Goal: find which of 11 crystals of space group Cmmm has a minimum direct gap of 2.7 eV, within 0.1 eV. The minimum direct gap is calculated for one candidate at a time with PW91 in FLEUR MaX-R8.1. Geometries come from an earlier relaxation with PBE.

Candidates with their known mean atomic mass:

| candidate | mean atomic mass (u) |
|---|---|
| Ba2I2O | 108.89 |
| La2LuTaO7 | 67.79 |
| SnSiO4 | 35.13 |
| YNbO4 | 40.97 |
| Sr2I2O | 89.01 |
| Ca2I2O | 69.99 |
| HfSnO4 | 60.20 |
| La2YTaO7 | 59.97 |
| W2MoO9 | 50.64 |
| Sc5InN6 | 35.30 |
| LuNbO4 | 55.31 |

The choice follows earlier results for crystals of space group Cmmm: those with a higher mean atomic mass mostly have a larger minimum direct gap as well.

A first calculation for Ca2I2O gives 2.2 eV.

That is below the target, so the next candidate should have a higher mean atomic mass: Sr2I2O, whose mean atomic mass is 89.01 u. It gives 2.7 eV.

The search ends here, with this crystal as the answer.